One at a time, 11 films that contain silicon are calculated with PBEsol in the unnamed code until one has a band gap of 2.8 eV, within 0.1 eV. The table lists the mean nearest-neighbour distance of each candidate from earlier calculations.

```json
[
  {"candidate": "LaPt2Si2(110)", "crystal structure": "P4/nmm", "film": "4.3 Å", "mean nearest-neighbour distance (Å)": 2.5114},
  {"candidate": "Co5Si3Ge2(100)", "crystal structure": "C2/m", "film": "12.0 Å", "mean nearest-neighbour distance (Å)": 2.2876},
  {"candidate": "MnCo2Si(110)", "crystal structure": "–", "film": "8 Å, Co at the surface", "mean nearest-neighbour distance (Å)": 2.3487},
  {"candidate": "TaSi3C4(11-20)", "crystal structure": "P3m1", "film": "6.3 Å", "mean nearest-neighbour distance (Å)": 1.8452},
  {"candidate": "SiGe2Pb(11-20)", "crystal structure": "P3m1", "film": "8.3 Å", "mean nearest-neighbour distance (Å)": 2.4693},
  {"candidate": "Si3Ge4C(11-20)", "crystal structure": "R3m", "film": "5.6 Å", "mean nearest-neighbour distance (Å)": 2.2156},
  {"candidate": "SiO2(001)", "crystal structure": "P4_12_12", "film": "15.8 Å", "mean nearest-neighbour distance (Å)": 1.6025},
  {"candidate": "Cu2SiS3(100)", "crystal structure": "Cmc2_1", "film": "16.2 Å", "mean nearest-neighbour distance (Å)": 2.1589},
  {"candidate": "Rb2SiI5Br(100)", "crystal structure": "I4mm", "film": "15.8 Å", "mean nearest-neighbour distance (Å)": 2.8331},
  {"candidate": "NiSi2(110)", "crystal structure": "fluorite", "film": "15.2 Å", "mean nearest-neighbour distance (Å)": 2.2983},
  {"candidate": "ZnSiO3(11-20)", "crystal structure": "R-3", "film": "4.8 Å", "mean nearest-neighbour distance (Å)": 1.7650}
]
```

Among films that contain silicon, a larger mean nearest-neighbour distance mostly goes with lower values of band gap, according to earlier results. The search uses this. The first result, for SiGe2Pb(11-20), is 0.2 eV. The value is too low, so ZnSiO3(11-20) is tried next for its smaller mean nearest-neighbour distance of 1.7650 Å. It gives 2.8 eV. ZnSiO3(11-20) meets the target with 2.8 eV, after two runs.